## Search over biaxial strain in the (001) plane for a prescribed mean nearest-neighbour distance in Sc2AlInN4 (P-4m2)

The aim is to find the biaxial strain in the (001) plane at which the mean nearest-neighbour distance of Sc2AlInN4 (P-4m2) equals 2.043 Å to within 0.001 Å. Calculations were performed with r2SCAN in VASP. Within this data set, the setting takes the values -0.75, 0, +0.75 and +1.5 % only.

At 0 %, the first calculation yields 2.046 Å.

It is known that stretching a crystal usually moves its atoms apart. As the value so far is too high, the next run used −0.75 % and yielded 2.043 Å.

The run at −0.75 % gives 2.043 Å, which meets the target of 2.043 Å. The search required two runs.